This section determines which strain along [001] under uniaxial stress brings the minimum direct gap of Ge3SnO8 (P2) to 1.52 eV within 0.02 eV, using PBEsol in VASP. Calculations are available only at -2, -1, 0, +1 and +2 %.

The first run, at -2 %, gives 1.76 eV. A value that is too high at the extreme setting of the range leaves only one direction open. The search continued with -1 % and obtained 1.71 eV.

A straight line through the last two runs reaches the target at about +2.8 %. The nearest available setting is +2 %, which gives 1.47 eV. A linear estimate from the last two runs places the target near +1.4 %. The closest setting that can be used is +1 %, and it yields 1.55 eV. Between +1 % and +2 % no further setting is available, and neither of their results lies within the tolerance of the target value. The target, 1.52 eV, would be reached at about +1.4 % on a straight line between them. The closest result is that of +1 %, 1.55 eV.